Calculations with r2SCAN in VASP are run on 14 films with (10-10) faces, one after the other, until one has a maximum atomic spin moment of 3.97 μB within 0.10 μB. Relaxation of the structures was done earlier with PBEsol, not with the method used here.

The density of states near the Fermi level of each candidate is known from earlier calculations:

| candidate | crystal structure | film | DOS within 0.2 eV of the Fermi level (states/eV per atom) |
|---|---|---|---|
| CoPdSn2(10-10) | P-3m1 | 3.4 Å | 0.6 |
| CrTe(10-10) | NiAs type | 7.0 Å | 0.2 |
| Mn3Sb2P(10-10) | – | 10 Å, P at the surface | 0.4 |
| MnSb(10-10) | – | 10 Å, Sb at the surface | 0.4 |
| CoSn(10-10) | P6/mmm | 10.5 Å | 0.6 |
| AlCo(10-10) | R-3m | 6.2 Å | 0.7 |
| Ba2TiMnTeSe5(10-10) | – | 12 Å, Te at the surface | 0.3 |
| Mn3Sb2As(10-10) | – | 10 Å, As at the surface | 0.4 |
| InNi3(10-10) | P6_3/mmc | 9.1 Å | 0.8 |
| FeGe(10-10) | P6/mmm | 15.6 Å | 0.5 |
| Ba2TiMnSe6(10-10) | P-3m1 | 12.0 Å | 0.2 |
| Ba2TiMnSe5S(10-10) | – | 12 Å, S at the surface | 0.2 |
| Ta2VN3(10-10) | – | 8 Å, V at the surface | 0.4 |
| Mn3BiSb2(10-10) | – | 10 Å, Bi at the surface | 0.4 |

Earlier results for films with (10-10) faces show that those with a higher density of states near the Fermi level mostly have a smaller maximum atomic spin moment. This guides the choice.

The search begins with Mn3BiSb2(10-10). The calculated maximum atomic spin moment is 3.75 μB.

The result falls short of the target. We move to Ba2TiMnTeSe5(10-10), with a lower density of states near the Fermi level of 0.3 states/eV per atom, and get 3.16 μB.

Contrary to the rule of thumb, the result for Ba2TiMnTeSe5(10-10) moved away from the target. The density of states near the Fermi level is not the only factor here. We go on. To bring the value up, a crystal with a lower density of states near the Fermi level is chosen. This is CrTe(10-10) (0.2 states/eV per atom), which gives 3.92 μB.

This crystal is the one that was looked for.